The task is to find the share of Cd replaced by Mg at which CdSe (zinc blende) has a band gap of 0.869 eV, to within 0.100 eV. Calculations with WC, performed in Quantum ESPRESSO 7.5, provide the answer. Structural relaxation was carried out beforehand, with HSE06. Runs are available at 0, 25, 50, 75 and 100 % and at no other settings.

We begin at 75 % and obtain 1.844 eV.

The result exceeds the target. With only one run, the direction is not yet known, so 25 % is tried next, giving 0.874 eV.

With this value the target of 0.869 eV is met within the tolerance, and the search is finished.